**The pressure at which SiS2 (P3_221) reaches a set volume per atom**

At which pressure does the volume per atom of SiS2 (P3_221) come to 20.61 Å³, within 0.10 Å³? The search answers this with r2SCAN-L calculations in VASP. Calculations are available only at 0, 1.5, 3 and 4.5 GPa.

The starting point is 0 GPa. There the value is 21.34 Å³.

A result that is too high calls for a change of setting. The change is chosen because pressure lowers the volume per atom. 1.5 GPa is taken next. It yields 20.58 Å³.

This value is close enough to the target. The search is complete.

Interpolation between the runs puts exactly 20.61 Å³ at about 1.44 GPa.